To determine which of 13 crystals that contain silicon has a longitudinal speed of sound of 10.430 km/s (tolerance 0.200 km/s), successive PET-MAD-S 1.6+D3(BJ) calculations were performed in UPET, one candidate at a time.

For each candidate the mean atomic mass is already available, and the values are listed below.

<table>
<tr><th>candidate</th><th>structure</th><th>mean atomic mass (u)</th></tr>
<tr><td>Zr2Zn4SiGeN8</td><td>P1</td><td>41</td></tr>
<tr><td>CaCu2SiSeS3</td><td>Cm</td><td>46</td></tr>
<tr><td>Si4PbC5</td><td>I-4m2</td><td>38</td></tr>
<tr><td>ZnSiN2</td><td>R3m</td><td>30</td></tr>
<tr><td>ZrHf3Si4S4</td><td>I4mm</td><td>72</td></tr>
<tr><td>Zr3HfSi4S4</td><td>I4mm</td><td>58</td></tr>
<tr><td>SiBPN4</td><td>R3</td><td>18</td></tr>
<tr><td>HfSi2Ge3N8</td><td>C2</td><td>40</td></tr>
<tr><td>CdSiAs2</td><td>I-42d</td><td>73</td></tr>
<tr><td>HfSiSn2O8</td><td>Cmmm</td><td>48</td></tr>
<tr><td>ZrTiPt2Si2</td><td>Pmn2_1</td><td>98</td></tr>
<tr><td>ZrSi3O8</td><td>P2/m</td><td>25</td></tr>
<tr><td>TiSi4GeN8</td><td>F-43m</td><td>25</td></tr>
</table>

The selection relied on a trend seen in earlier results for crystals that contain silicon, in which a higher mean atomic mass usually accompanies a lower longitudinal speed of sound.

The first candidate, ZnSiN2, gave a longitudinal speed of sound of 8.157 km/s. With the result below the target, the search moved to SiBPN4, whose mean atomic mass is lower at 18 u, and obtained 11.419 km/s. With the result above the target, the search moved to ZrSi3O8, whose mean atomic mass is higher at 25 u, and obtained 10.358 km/s. This crystal thus satisfies the target of 10.430 km/s and concludes the search.